Calculations with PBEsol, performed in VASP, are used to find the pressure that brings the mean nearest-neighbour distance of CoRh (R-3m) to 2.566 Å within 0.001 Å. Runs are possible at 0, 1.5, 3 and 4.5 GPa only, and no other settings were considered.

At 4.5 GPa, a value of 2.549 Å is obtained.

The last value was found to be too low. This points to the side of 3 GPa, because pressure usually brings the atoms closer together, and a value of 2.555 Å was obtained with that setting.

A linear estimate from the last two runs places the target at about 0.3 GPa. The calculation is therefore performed at 0 GPa, the closest available setting, and yields 2.567 Å.

The target value, 2.566 Å, is thus reached within the tolerance, and the search was stopped.